Among 9 crystals of three elements, I searched for one with a mean nearest-neighbour distance of 1.94 Å, within 0.03 Å. The calculations used PET-OMat-S in UPET 0.3.1, one candidate per run. This table lists the known mean atomic mass of every candidate.

```
candidate	structure	mean atomic mass (u)
Al3GaO6	R3	25
Pb5TeS4	P-1	129
In2NiAg	C2/m	99
ZrTiH2	Pmm2	35
TaNbN2	Pm	75
Fe5Ni2Pt3	P4/mmm	98
Zr4HfN5	I4/mmm	61
Cd2SiO4	I-42d	45
CoPdSi2	Pmc2_1	55
```

Earlier results for crystals of three elements show that those with a higher mean atomic mass mostly have a larger mean nearest-neighbour distance. I used that to choose among the candidates.

I started with Al3GaO6, which gives 1.89 Å. That is too low. So the next candidate has a higher mean atomic mass: ZrTiH2, at 35 u. It gives 1.94 Å. That matches the target of 1.94 Å. The search ends with this crystal, after two runs.